# Screening crystals that contain fluorine for a target volume per atom

Among 13 crystals that contain fluorine, we look for one whose volume per atom lies within 0.500 Å³ of 24.032 Å³. The calculations use the unnamed code at the r2SCAN level, one candidate at a time.

The mean atomic mass of each candidate is already known and is listed below.

```
candidate         mean atomic mass (u)
BaAsF (Cmcm)                      77.1
Na3CrF6 (P-31c)                   23.5
KTiTlF6 (P3m1)                    45.0
Cr2GeO4F2 (Pnma)                  31.0
K2Na3F5 (I4/mmm)                  24.2
La2SeNF (C2/m)                    78.0
SrF2 (fluorite)                   41.9
RbCOF3 (P2_1/c)                   28.4
Al2GeO4F2 (Pnma)                  25.4
Li2NbF6 (P-31m)                   24.5
Tl2SiF6 (Fm-3m)                   61.2
Ca4ClF7 (Pm)                      27.4
Cs2PtClF5 (I4mm)                  65.7
```

Among crystals that contain fluorine, a higher mean atomic mass has mostly gone with a larger volume per atom in earlier results. The search uses this to decide which candidate to try.

First, RbCOF3 is calculated, giving 15.486 Å³. As the value falls short of the target, a crystal with a higher mean atomic mass is chosen next. This is Cs2PtClF5, at 65.7 u, and the result is 22.061 Å³. Drawing a straight line through the two most recent results points to a mean atomic mass near 76.9 u. We therefore try BaAsF (77.1 u) and obtain 24.019 Å³. That matches the target within the tolerance, and the search stops.